At which biaxial strain in the (100) plane does the mean nearest-neighbour distance of Si2GeN4 (P2_1/m) come to 1.780 Å, within 0.001 Å? We settle this by calculations with GFN1-xTB in tblite. Calculations are available only at the following settings: -0.5, 0, +0.5 and +1 %.

The first run, at 0 %, gives 1.774 Å. With the result too low, we can rely on a simple physical fact: stretching a crystal usually moves its atoms apart. The setting that this suggests next is +1 %, and it gives 1.780 Å. With that, the target is met within the tolerance, and the search ends.